The question considered here is which of 15 films with (0001) faces has an ionisation energy of 4.70 eV, within 0.10 eV. The ionisation energy is calculated for one candidate at a time with PBEsol in Quantum ESPRESSO. Previous calculations have established the band gap of all candidates. The values are collected in the table that follows.

| candidate | crystal structure | film | band gap (eV) |
|---|---|---|---|
| GaInO3(0001) | R-3 | 9.4 Å | 1.908 |
| Ba9Al2GaN9(0001) | – | 8 Å, Al at the surface | 0.635 |
| Sr3GaN3(0001) | P6_3/m | 10.7 Å | 0.714 |
| SiO2(0001) | – | 13 Å, O at the surface | 3.797 |
| ScInO3(0001) | R-3 | 9.6 Å | 2.963 |
| Ga2O3(0001) | R-3c | 4.5 Å | 2.433 |
| C(0001) | P6_3/mmc | 8.3 Å, H-capped | 2.717 |
| InCu3O2(0001) | R-3m | 6.5 Å | 0.880 |
| Sr3CrN3(0001) | P6_3/m | 10.4 Å | 0.238 |
| Si15P2N18(0001) | – | 7 Å, P at the surface | 1.475 |
| SiSn(0001) | P-6m2 | 20.9 Å, H-capped | 0.166 |
| Si(0001) | P6_3/mmc | 6.3 Å, H-capped | 1.095 |
| AlGaO3(0001) | R-3 | 17.7 Å | 3.801 |
| GaP(0001) | R-3m | 6.4 Å | 1.905 |
| CdSnO3(0001) | R-3 | 5.0 Å | 1.983 |

Among films with (0001) faces, a larger band gap has generally gone together with a higher ionisation energy in earlier results, and the search makes use of this.

Starting with Ga2O3(0001), one obtains an ionisation energy of 6.21 eV.

Since the value is too high, Si15P2N18(0001) is calculated next, its band gap (1.475 eV) being smaller. The result is 5.84 eV.

The value lies above the target. The search therefore turns to Ba9Al2GaN9(0001), whose band gap of 0.635 eV is smaller, and obtains 2.95 eV.

A straight line through the last two results places the target at a band gap of about 1.144 eV. Of the remaining candidates, Si(0001) comes nearest (1.095 eV), and it gives 4.72 eV.

Its value lies within the tolerance, and this crystal is accordingly the one that was sought. The search required four runs.